We seek the biaxial strain in the (100) plane that brings the band gap of Si2GeN4 (P2_1/m) to 3.519 eV. The tolerance is 0.010 eV. Calculations use PBE in Quantum ESPRESSO. Calculations are available only at -0.5, 0, +0.5 and +1 %.

We start at +0.5 %. This gives 3.415 eV. This is too low. One run does not show which way to go. A second run at +1 % gives 3.311 eV.

A linear estimate from the last two runs gives about 0.00 %. We run at 0 %, the closest setting, and obtain 3.513 eV. The result lies within the tolerance. The search ends after three runs.